A target lattice parameter a of 3.9543 Å for Ga4In2As3P3 (Cm), within 0.0006 Å, is approached by varying the share of Ga replaced by Al, with each run computed using PET-OMAD-S+D3(BJ) in UPET. The search was confined to the discrete settings 0, 12.5, 62.5, 75 and 100 %.

An initial run at 12.5 % yields 3.9554 Å.
Being too high, this value is followed by a second run at 0 %, which is needed to determine the direction of change and gives 3.9539 Å.
The target of 3.9543 Å is thus met within the tolerance, and no further runs were required.
The setting corresponding to exactly 3.9543 Å is estimated by interpolation at roughly 3.3 %.